We looked for a crystal with a Debye temperature of 141 K, give or take 20 K, among 10 crystals that contain zinc. Candidates were calculated one by one with PBE in SIESTA 5.4.2. The mean atomic mass is already known for every candidate and is listed below.

| candidate | structure | mean atomic mass (u) |
|---|---|---|
| MgZnO2 | P-6m2 | 30.4 |
| NaZnP | P4/nmm | 39.8 |
| LaZn3Si2 | P6/mmm | 65.2 |
| Zn4CdSe4S | R3m | 72.2 |
| ZnAu3 | Cu3Au type | 164.1 |
| ZnGeN2 | R-3m | 41.5 |
| Zn3W | Cu3Au type | 95.0 |
| Zn4TeSeS2 | P3m1 | 66.5 |
| ZnCdO2 | P-4m2 | 52.4 |
| MgZnO2 | R-3m | 30.4 |

Among crystals that contain zinc, a higher mean atomic mass has mostly gone with a lower Debye temperature in earlier results, and the search uses that as a guide.

The search begins with Zn4TeSeS2, at 261 K. The result is above the target, so the next candidate should have a higher mean atomic mass. Zn4CdSe4S, with 72.2 u, comes out at 234 K. That is too high, so next comes a crystal with a higher mean atomic mass: Zn3W, at 95.0 u. It gives 399 K. That went the wrong way: Zn3W is further from the target, which shows that the mean atomic mass doesn't decide everything. We carry on. Since that is too high, we pick ZnAu3, whose mean atomic mass is higher at 164.1 u. Its result is 154 K. This is the crystal the search was after, found after four runs.